Matching a set longitudinal speed of sound within crystals of four elements

One candidate at a time, calculations with PBEsol in VASP determine the longitudinal speed of sound until one of 10 crystals of four elements gives 4.685 km/s within 0.100 km/s. The table below lists the mean nearest-neighbour distance for each candidate, taken from earlier calculations.

```
candidate          mean nearest-neighbour distance (Å)
Be3CdSeS3 (R3m)                                   2.17
GaIn2Cu3O6 (C2/m)                                 1.90
La2ZrPbO6 (R-3)                                   2.19
AlGaInP3 (Cm)                                     2.39
HfPtRuSi2 (I-4m2)                                 2.46
ZrSnSe2S2 (C2)                                    2.45
TiMoCN (P4/mmm)                                   2.13
AlGaSbAs (R3m)                                    2.51
Al3GaSbAs3 (Pmm2)                                 2.49
MgAl4HgO8 (F-43m)                                 1.95
```

Among crystals of four elements, a larger mean nearest-neighbour distance mostly goes with a lower longitudinal speed of sound, according to earlier results. The search uses this to choose candidates.

A calculation for HfPtRuSi2, the first candidate, gives a longitudinal speed of sound of 5.431 km/s.

The result exceeds the target. The search moves to a larger mean nearest-neighbour distance and takes AlGaSbAs (2.51 Å), which gives 4.652 km/s.

With this match, the search concludes after two runs.